## Zr4Hf3N7 (C2/m): finding the biaxial strain in the (100) plane that gives the wanted volume per atom

This entry records a search over biaxial strain in the (100) plane for Zr4Hf3N7 (C2/m). The target is a volume per atom of 12.058 Å³, within 0.020 Å³, and each run is a PET-OMat-S calculation in UPET. The available runs cover 0, +1, +2 and +3 % and nothing in between.

I start at 0 % and get 11.931 Å³. At this point the value was too low, and it is known that stretching a crystal usually gives it more volume. Following that, I tried +1 %, which gave 12.068 Å³. That is close enough, so no further runs were needed. An interpolation between the runs puts exactly 12.058 Å³ at about +0.93 %.